We sought the pressure at which the volume per atom of Ba2ZrHfTe6 (P-3m1) reaches 33.787 Å³, within 0.100 Å³, using PET-OMat-S calculations in UPET. Within this study, runs can be made at 0, 1, 2 and 3 GPa and at no other setting.

The first run, at 0 GPa, gives 35.030 Å³. At this stage the result was too high. It is known that pressure lowers the volume per atom, so 1 GPa was chosen next, giving 33.849 Å³. No further settings were tried, as this value falls within the tolerance. The search thus required two runs.